**A worked example: the change in volume per atom of ZnSiN2 (Pna2_1) as a function of the pressure**

The task: find the pressure at which ZnSiN2 (Pna2_1) has a change in volume per atom of -4.21 %, give or take 0.30 %. Calculations with LDA, run in VASP 6.6.1, will answer it. In this tutorial, the only settings we can run are 5, 10, 15 and 20 GPa.

Our first try is at 20 GPa, and it gives -7.34 %.

With the first run at the end of the range and its value too low, the settings on one side are all that is left. The run with 15 GPa gives -5.76 %.

Using a straight line through the two latest results, the estimate is about 10.1 GPa. The closest setting we can use is 10 GPa, and it yields -4.03 %.

Since this lies within the tolerance, no further runs are needed.